Identification of a crystal with a prescribed band gap among crystals that contain aluminium

A band gap of 4.7 eV, within 0.2 eV, is sought among 13 crystals that contain aluminium. For this purpose, the candidates are calculated individually with VASP at the TPSS level. The geometries were not relaxed in these calculations but had been optimized earlier with PBEsol. The mean atomic mass of each candidate is already known and is listed in the following table.

```json
[
  {"candidate": "Al3InO6", "structure": "R3", "mean atomic mass (u)": 29.18},
  {"candidate": "AlGa3In2N6", "structure": "P31m", "mean atomic mass (u)": 45.82},
  {"candidate": "AlGaIn2S6", "structure": "R3", "mean atomic mass (u)": 51.87},
  {"candidate": "Y2ScAlN4", "structure": "R-3m", "mean atomic mass (u)": 38.22},
  {"candidate": "ZrAl3", "structure": "Cu3Au type", "mean atomic mass (u)": 43.04},
  {"candidate": "AlIr", "structure": "CsCl type", "mean atomic mass (u)": 109.60},
  {"candidate": "MgAl4SnN6", "structure": "Cm", "mean atomic mass (u)": 27.92},
  {"candidate": "Hf4AlGe", "structure": "I422", "mean atomic mass (u)": 135.60},
  {"candidate": "ScAlO3", "structure": "R32", "mean atomic mass (u)": 23.99},
  {"candidate": "AlBiO3", "structure": "R3c", "mean atomic mass (u)": 56.79},
  {"candidate": "Al3GaO6", "structure": "R3", "mean atomic mass (u)": 24.67},
  {"candidate": "Al5GaN6", "structure": "P3m1", "mean atomic mass (u)": 24.06},
  {"candidate": "Ti4Al2PC", "structure": "P-3m1", "mean atomic mass (u)": 36.05}
]
```

Among crystals that contain aluminium, earlier results indicate that the band gap is mostly smaller where the mean atomic mass is higher. This trend was used in selecting candidates.

The first candidate is Al5GaN6, for which a band gap of 3.4 eV is obtained. A crystal with a lower mean atomic mass is required because the result lies below the target. ScAlO3, with a mean atomic mass of 23.99 u, is calculated next and gives 4.6 eV. This is within the tolerance of the target, 4.7 eV, and this crystal is therefore identified as the one sought. The search ended after two runs.